The band gap of BN (wurtzite) should come to 6.554 eV (tolerance 0.004 eV). The pressure is varied, and each setting is calculated with HSE06@PBE in GPAW 26.7.0. Geometries come from an earlier relaxation with PBEsol. Calculations are limited to 0, 4, 8 and 16 GPa.

First run at 0 GPa: 6.587 eV.

With the first run at the end of the range and the result too high, the search can only go one way. 4 GPa comes next and gives 6.554 eV. This meets the target of 6.554 eV. Search ends.